The question was at which strain along [010] under uniaxial stress the mean nearest-neighbour distance of Hf6CN5 (C2/m) comes to 2.2537 Å, within 0.0004 Å. I answered it by calculations with MACE-MPA-0 in MACE. The calculations can only be carried out at -2.4, -1.6, -0.8 and 0 %, so the answer is limited to these settings.

The calculation at −1.6 %, the first of the series, gave 2.2479 Å. It is known that stretching a crystal usually moves its atoms apart. As the value was too low, the next run used −0.8 %, and the result was 2.2512 Å. On a straight line through the two latest runs, the target falls at about −0.19 %. The run at 0 %, the closest available, gave 2.2536 Å. As this is within the tolerance, no further runs were needed. The search took three runs in total.